**Selection from bismuth vacancies by defect formation energy**

The aim is to identify, among 8 bismuth vacancies, one with a defect formation energy of 2.33 eV (within 0.05 eV), calculating candidates one after another with PBE+D3(BJ) in Quantum ESPRESSO.

For reference, the table below lists the maximum shift of a host atom of all candidates, taken from earlier calculations.

| candidate | crystal structure | defect | max. shift of a host atom (Å) |
|---|---|---|---|
| BiF5 | I4/m | Bi vacancy, cell of 23 atoms | 2.225 |
| BiSeBr | Pnma | Bi vacancy, cell of 23 atoms | 1.898 |
| Bi5SbTe5Se | P3m1 | Bi vacancy (site 1 of 5), cell of 35 atoms | 0.209 |
| Bi4Se3 | R-3m | Bi vacancy (next to 6 Se), cell of 27 atoms | 0.305 |
| BiSe | P-3m1 | Bi vacancy (site 3 of 3), cell of 35 atoms | 0.214 |
| BiSbTe3 | R-3m | Bi vacancy, cell of 29 atoms | 0.452 |
| Bi2SbTe3 | P3m1 | Bi vacancy (site 3 of 4), cell of 35 atoms | 0.423 |
| BiTe | P-3m1 | Bi vacancy (site 1 of 3), cell of 35 atoms | 0.212 |

The choice of candidates was guided by earlier results for bismuth vacancies, in which those with a larger maximum shift of a host atom mostly show a higher defect formation energy.

For the Bi vacancy in Bi4Se3, the first candidate, the result is 1.07 eV. Below target. Next is the Bi vacancy in BiSbTe3, chosen for its larger maximum shift of a host atom (0.452 Å), with the result 2.31 eV. Because this result lies within the tolerance, this crystal is the one sought, identified after two runs.